We sought which of 8 crystals of three elements has a Debye temperature of 230.49 K, within 5.00 K, calculating the Debye temperature one candidate at a time with PET-OMat-S+D3(BJ) in UPET.

From earlier calculations, the volume per atom is available for all candidates. These values are listed below.

| candidate | volume per atom (Å³) |
|---|---|
| BaSbBr (Fdd2) | 38.153 |
| Mg2AsBr (R3m) | 27.898 |
| In8As7P (R3) | 25.467 |
| K2NiCl4 (P4/mmm) | 27.803 |
| In3AsP2 (Imm2) | 26.528 |
| Ca6GeO8 (Fm-3m) | 13.906 |
| Cd2TeSe (R3m) | 31.638 |
| InAlSb2 (R3m) | 31.980 |

In earlier results for crystals of three elements, crystals with a larger volume per atom mostly had a lower Debye temperature, which guides the selection here.

For the first candidate, In3AsP2, the calculation gives 267.21 K. Being too high, this led us to a candidate with a larger volume per atom, namely Mg2AsBr (27.898 Å³), for which the calculation gives 200.39 K. With the result below the target, we turned to K2NiCl4, whose volume per atom of 27.803 Å³ is smaller, and found 229.97 K. The search therefore ends with this crystal, which is the one that was sought.